Finding the biaxial strain in the (10-10) plane that gives CuScO2 (R-3m) the wanted isotopically pure lattice thermal conductivity at 300 K

At which biaxial strain in the (10-10) plane does the isotopically pure lattice thermal conductivity at 300 K of CuScO2 (R-3m) come to 24.3 W/(m K), within 0.4 W/(m K)? We answer this with PET-MAD-S 1.6 calculations in UPET. The workflow supports runs at 0, +1, +2 and +3 % and at no other settings.

To begin with, we calculate at 0 % and get 27.4 W/(m K). A first run at the outermost setting gave a value that was too high. The only way to go from there is toward the other end, so we tried +1 % next and got 24.2 W/(m K). That is inside the tolerance for a target of 24.3 W/(m K), so we stop after two runs. To hit 24.3 W/(m K) exactly, interpolation between the runs points to about +0.97 %.